Goal: a density of 6.146 g/cm³ for SiGe4SnPb2 (Amm2), within 0.010 g/cm³, by choice of biaxial strain in the (010) plane. The runs are done with r2SCAN in the unnamed code. The choice of settings is limited to -1.5, -0.75, 0, +0.75 and +1.5 %.

A first run at 0 % returns 6.274 g/cm³.

The value so far is too high. Since stretching a crystal usually lowers its density, the next run uses +0.75 %. It gives 6.208 g/cm³.

From the last two runs, a linear estimate gives roughly +1.45 %. The nearest setting is +1.5 %, with a result of 6.141 g/cm³.

The deviation from the target of 6.146 g/cm³ is within the tolerance, so no further runs are needed.